The target is a mean nearest-neighbour distance of 2.54 Å, with a tolerance of 0.01 Å, among 11 crystals that contain zirconium. Each candidate is calculated in turn with r2SCAN+D3(BJ) in VASP.

For each candidate, the table gives the mean atomic mass, which is known beforehand.

\begin{tabular}{lrr}
\hline
candidate & structure & mean atomic mass (u) \\
\hline
Zr2Hf3S10 & C2/m & 69.23 \\
ZrTe2 & CdI2 type & 115.47 \\
Zr2HfTe2Se2S2 & C2 & 93.13 \\
ZrHf2TaSe8 & P2/m & 105.08 \\
Zr2PtS6 & P-31m & 63.32 \\
ZrTiI8 & C2 & 115.43 \\
ZrSi3S8 & P-3m1 & 36.00 \\
ZrHfSe3S & C2/m & 89.78 \\
NaZr2HO5 & Cm & 31.83 \\
ZrHf2Te2S4 & C2/m & 92.40 \\
ZrSi3S8 & C2/m & 36.00 \\
\hline
\end{tabular}

Within crystals that contain zirconium, earlier results point to a larger mean nearest-neighbour distance for those with a higher mean atomic mass, in most cases. This serves as a guide in the search.

1. For Zr2HfTe2Se2S2, the first candidate, the result is 2.64 Å.
2. With the result too high, ZrHfSe3S follows, having a lower mean atomic mass of 89.78 u. It gives 2.63 Å.
3. Since the value is above the target, a candidate with a lower mean atomic mass is chosen: Zr2Hf3S10, at 69.23 u. Its result is 2.54 Å.

Here the search is complete. This is the crystal that matches 2.54 Å.